Using HSE06@PBE in GPAW 26.7.0, we determined the shear strain between [110] and [001] required for the band gap of Al2GaInN4 (P-42m) to equal 3.114 eV within 0.007 eV. Structural relaxation had been performed separately, using PBEsol, before the properties were calculated. Runs are available at 0, +2.25, +4.5 and +6.75 % and at no other settings.

The search started at +2.25 %, where the value obtained was 3.100 eV. The value is too low, and one point alone does not indicate the direction of the trend. A second run at +6.75 % gave 2.982 eV. As the result moved the wrong way, the next point was chosen on the opposite side, at 0 %, where the value was 3.118 eV. With this value inside the tolerance, the search was concluded. By interpolation, the precise value of 3.114 eV corresponds to about +0.50 %.

The runs set out above are listed again below, in the order in which they were completed.

<table>
<tr><th>strain (%)</th><th>band gap (eV)</th></tr>
<tr><td>2.25</td><td>3.100</td></tr>
<tr><td>6.75</td><td>2.982</td></tr>
<tr><td>0</td><td>3.118</td></tr>
</table>